Which of 10 crystals of three elements has a mean nearest-neighbour distance of 2.3480 Å, within 0.0200 Å? To answer this, we calculated the mean nearest-neighbour distance of the candidates one at a time, with PET-OMat-S in UPET 0.3.1. Below, each candidate appears with its mean atomic mass, which was available from the outset.

| candidate | mean atomic mass (u) |
|---|---|
| Si7GeSn4 (Cm) | 62 |
| In2Co3S2 (R-3m) | 67 |
| ZrSi2N3 (P-3m1) | 32 |
| Fe6RuGe (P4/mmm) | 64 |
| Cu3AgN (Pm-3m) | 63 |
| Ni6SiGe2 (P-6) | 58 |
| BeSO4 (I-4) | 18 |
| Ni2CuSn (P3m1) | 75 |
| MgPb2Se3 (P-3m1) | 113 |
| MgNiO2 (R-3m) | 29 |

For crystals of three elements, previous results indicate that the mean nearest-neighbour distance tends to be larger where the mean atomic mass is higher, and the choice of the next candidate followed this trend.

For MgNiO2, the first candidate, the mean nearest-neighbour distance turned out to be 2.1141 Å.

That was lower than wanted, so the search continued with Ni6SiGe2, which has a higher mean atomic mass at 58 u. Its result was 2.3619 Å.

This is the crystal that was sought, so the search ended here after two runs.